We calculate the band gap of Ga3InO6 (Cm) with r2SCAN in the unnamed code at several values of the biaxial strain in the (010) plane, and stop when it reaches 2.275 eV within 0.008 eV. Before these calculations, PBE relaxes all crystal structures. At present the workflow accepts just the settings -3, -2, -1 and 0 %.

At −2 %, the first calculation yields 2.417 eV.

This is too high, and one run does not show which way to go, so we make a second run at −3 %. It gives 2.445 eV.

We moved the wrong way. A run on the other side, at −1 %, gives 2.368 eV.

The last step goes the right way but not far enough, so we continue to 0 %. It gives 2.278 eV.

That meets the tolerance, and the search for 2.275 eV ends here.